## Adjusting pressure to reach a target mean nearest-neighbour distance in AlNi (CsCl type)

The aim is to find the pressure that brings the mean nearest-neighbour distance of AlNi (CsCl type) to 2.4976 Å, within a tolerance of 0.0010 Å. The calculations are carried out with MACE-MPA-0 in MACE. Only the settings 0, 1.5, 3 and 4.5 GPa were available for the calculations.

The series began at 4.5 GPa, with a result of 2.4777 Å. The present result is too low, and because pressure usually brings the atoms closer together, the appropriate side of the range is clear. The next run, at 3 GPa, returned 2.4842 Å. According to a linear estimate based on the last two runs, the target lies at about −0.1 GPa. The nearest possible setting is 0 GPa, and it gave 2.4982 Å. The result agrees with the target of 2.4976 Å within the tolerance, so no further runs are needed. The search took three runs.

The runs described above are listed below in the order in which they were carried out.

| pressure (GPa) | mean nearest-neighbour distance (Å) |
|---|---|
| 4.5 | 2.4777 |
| 3 | 2.4842 |
| 0 | 2.4982 |